### A search among crystals that contain magnesium for a chosen band gap

The task: among 9 crystals that contain magnesium, find one with a band gap of 0.580 eV, within 0.060 eV. Each candidate is calculated in turn with LDA in FLEUR MaX-R8.1. The geometry was not relaxed here. That step used HSE06 beforehand.

Known beforehand is the mean atomic mass of each candidate:

```
candidate             mean atomic mass (u)
Mg2Ge2SbAs2P (C2)                     62.1
MgZnGe2As4 (I-4)                      66.8
Sr2MgS3 (P-3m1)                       49.3
MgPb2S3 (P-3m1)                       89.1
MgCdS2 (P-4m2)                        50.2
MgCd3S4 (P-43m)                       61.2
Mg2GaAgTe4 (I-42m)                    92.1
MgGeAsP (I2_12_12_1)                  50.7
MgWN2 (P6_3/mmc)                      59.0
```

The choice is guided by earlier results. In crystals that contain magnesium, a higher mean atomic mass mostly comes with a smaller band gap.

The first candidate is MgPb2S3. Its band gap comes out at 0.379 eV. The value is below the target. Next is Mg2Ge2SbAs2P, with a lower mean atomic mass of 62.1 u. It gives 0.584 eV. Close enough. This is the crystal with a result near 0.580 eV, and no more candidates are needed.